For Mg2ZnCdSeS3 (Cm), which biaxial strain in the (001) plane brings the volume per atom to 22.32 Å³, within 0.03 Å³? We calculate it with LDA, using CP2K. The settings we can actually compute are -2.4, -1.2, 0, +1.2 and +2.4 %, and no others.

At +1.2 % the result is 22.84 Å³. The value so far is too high. Since stretching a crystal usually gives it more volume, the next setting to try is 0 %, and it gives 22.69 Å³. A straight line through the last two runs reaches the target at about −3.0 %. The nearest available setting is −2.4 %, and it gives 22.32 Å³. This is close enough to 22.32 Å³, within the tolerance. The search ends after three runs.